We want to find the strain along [010] under uniaxial stress at which PtRhO4 (Cmmm) has a mean nearest-neighbour distance of 1.949 Å, give or take 0.001 Å. To do so, we run calculations with PBEsol in VASP. Only the following settings can be computed: -1.5, -0.75, 0, +0.75 and +1.5 %.

The search opens at 0 %, with a result of 1.960 Å.

With the current result too high, physics offers a clear hint: stretching a crystal usually moves its atoms apart. Following that hint, the search moves to -1.5 %, which gives 1.950 Å. With this, the target of 1.949 Å is met within the tolerance, and no further runs are needed.